Which of the crystals that contain zinc has the wanted minimum direct gap

Among 11 crystals that contain zinc, I look for one with a minimum direct gap of 3.08 eV, within 0.10 eV, calculating one candidate at a time with HSE06@PBE in GPAW. The geometries are those relaxed with r2SCAN, a separate step with another method.

The table below lists the mean atomic mass of each candidate, which is already known.

<table>
<tr><th>candidate</th><th>mean atomic mass (u)</th></tr>
<tr><td>Zn2Al3InO8 (Cm)</td><td>32.47</td></tr>
<tr><td>ZnCd2Se3 (I-4m2)</td><td>87.85</td></tr>
<tr><td>K4ZnAsP (R3m)</td><td>46.81</td></tr>
<tr><td>Ca5ZnO6 (P2/m)</td><td>30.15</td></tr>
<tr><td>Zn2CdO3 (P3m1)</td><td>48.53</td></tr>
<tr><td>NaZnBO3 (C2/c)</td><td>24.53</td></tr>
<tr><td>MgZnCd2Se4 (Cm)</td><td>78.80</td></tr>
<tr><td>MgZnSe2 (R-3m)</td><td>61.91</td></tr>
<tr><td>Mg4Zn3O7 (C2/m)</td><td>28.95</td></tr>
<tr><td>ZnWO4 (P2/c)</td><td>52.20</td></tr>
<tr><td>Zn2SiGeP4 (Pc)</td><td>44.42</td></tr>
</table>

For crystals that contain zinc, earlier results show the minimum direct gap mostly falling as the mean atomic mass rises. I use this to pick the next candidate.

First comes NaZnBO3. Its minimum direct gap is 4.93 eV.

That is too high, so I take a crystal with a higher mean atomic mass next: Zn2CdO3, whose mean atomic mass is 48.53 u. It gives 1.44 eV.

The linear estimate from the last two results points to a mean atomic mass of about 37.25 u. Zn2Al3InO8 is nearest among those left, with 32.47 u, and comes out at 4.15 eV.

A straight line through the last two results puts the target at a mean atomic mass of about 38.81 u. Of the crystals left, Zn2SiGeP4 comes nearest (44.42 u), and it gives 2.10 eV.

The search stops here. Going by the results and the rule that guides the search, the crystal we want has a mean atomic mass from 32.47 u to 44.42 u. No remaining candidate falls there, and the nearest value I find is 2.10 eV, for Zn2SiGeP4.